At what biaxial strain in its plane does the minimum direct gap of Mo2Se3S (single layer) reach 1.606 eV, within 0.010 eV? Calculations with optB86b-vdW in VASP are used to answer this. Structural relaxation had been carried out earlier with r2SCAN. The settings open to calculation are restricted to -1.6, -0.8, 0, +0.8 and +1.6 %.

At 0 %, the starting point, the result is 1.474 eV. The value falls short of the target. As one run does not reveal the direction, +1.6 % is tried next, giving 1.325 eV. A straight line through the last two runs reaches the target at about -1.42 %. The nearest available setting, -1.6 %, gives 1.601 eV. This falls within the tolerance of the target, so the search ends.